### Matching a wanted maximum atomic spin moment among crystals that contain phosphorus

Which of 12 crystals that contain phosphorus has a maximum atomic spin moment of 0.5 μB, within 0.1 μB? To find out, the maximum atomic spin moment is calculated with PBEsol in GPAW, one candidate at a time. Earlier calculations supply one number per candidate, the mean nearest-neighbour distance:

```
candidate,mean nearest-neighbour distance (Å)
MoP (zinc blende),2.3220
HfCo3P2 (P6/mmm),2.3306
Li2Fe2SbP (P4mm),2.4195
CaCo2P2 (I4/mmm),2.3661
BaFe2P2Cl2 (C2/m),2.3225
CsMnP (P4/nmm),2.6517
Na3MnPCO7 (P2_1/m),1.6950
Li4Fe4SbAsP2 (I4mm),2.3987
CrP (zinc blende),2.2616
MnMoAsP (P3m1),2.3626
CrNiP (P-62m),2.2902
CoP2O6 (P4_2/mnm),1.7546
```

Among crystals that contain phosphorus, a larger mean nearest-neighbour distance has mostly gone with a smaller maximum atomic spin moment in earlier results, and the search uses this to pick candidates.

The search starts with Li2Fe2SbP, whose maximum atomic spin moment turns out to be 0.3 μB. The value falls short, which calls for a smaller mean nearest-neighbour distance. Next comes CaCo2P2, with 2.3661 Å, and it yields 0.5 μB. This crystal meets the target, and the search stops here.